### Search over biaxial strain in the (0001) plane for a chosen phonon-limited resistivity at 300 K of Mg (hcp)

The aim was to find the biaxial strain in the (0001) plane at which the phonon-limited resistivity at 300 K of Mg (hcp) reached 3.93 μΩ cm, within 0.02 μΩ cm. This was determined by calculations with r2SCAN in the unnamed plane-wave code. Only the settings -3, -1.5, 0, +1.5 and +3 % were open to calculation.

Starting at 0 %, the calculation returned 4.14 μΩ cm. The result exceeded the target, but one run alone did not indicate the direction. A second run at +1.5 % gave 4.39 μΩ cm. A straight line through the last two runs reached the target at about -1.3 %. The nearest available setting, -1.5 %, gave 3.96 μΩ cm. The change was in the right direction but too small. A run further along, at -3 %, gave 3.88 μΩ cm. -3 % and -1.5 % were neighbouring settings, and the target of 3.93 μΩ cm lay between their results, but neither result was within the tolerance. The closer one came from -1.5 %, with 3.96 μΩ cm. A straight line between the two results reached 3.93 μΩ cm at about -2.1 %.